Our question concerns Hf3N4 (I-43d): which share of Hf replaced by Ge yields a mean nearest-neighbour distance of 1.8530 Å within 0.0020 Å? We proceed by running PBEsol calculations in the unnamed code. Since calculations could be done at 0, 33.3, 66.7, 83.3 and 100 % only, the question must be answered among these values.

The search opens with a run at 33.3 %, which gives 1.9203 Å. The result lies above the target, and the direction is not yet known, so we add a run at 83.3 %. It gives 1.8583 Å. The last step went the right way but not far enough, so we move on to 100 %. It gives 1.8492 Å. No available setting meets the tolerance. The neighbouring settings 83.3 % and 100 % bracket 1.8530 Å, yet both miss it. 100 % comes closest, with 1.8492 Å, and linear interpolation puts the target at roughly 93 %.